Our target is a Debye temperature of 257.03 K, within 10.00 K, among 11 crystals with the Heusler structure. The Debye temperature is calculated one crystal at a time with PET-MAD-S 1.6 in UPET 0.3.1.

Here are the candidates with their known mean atomic mass:

| candidate | mean atomic mass (u) |
|---|---|
| LaTlHg2 | 186.1 |
| NbWMo2 | 117.2 |
| TiNbRu2 | 85.7 |
| LiIn2Ir | 107.2 |
| Sc2ZnPd | 65.4 |
| LaAlHg2 | 141.8 |
| TaNbMo2 | 116.4 |
| Al2NiRu | 53.4 |
| TiAlRu2 | 69.2 |
| LiIn2Pt | 107.9 |
| NbAlRu2 | 80.5 |

Earlier results for crystals with the Heusler structure show that those with a higher mean atomic mass mostly have a lower Debye temperature. We use this to guide the choice.

1. The first candidate is LaTlHg2, and its Debye temperature comes out as 101.47 K.
2. Since the result is below the target, we pick LaAlHg2, with a lower mean atomic mass of 141.8 u. Result: 110.68 K.
3. Too low, so we move to a lower mean atomic mass and try LiIn2Ir (107.2 u), which gives 261.33 K.

This crystal meets the target, and we stop after three runs.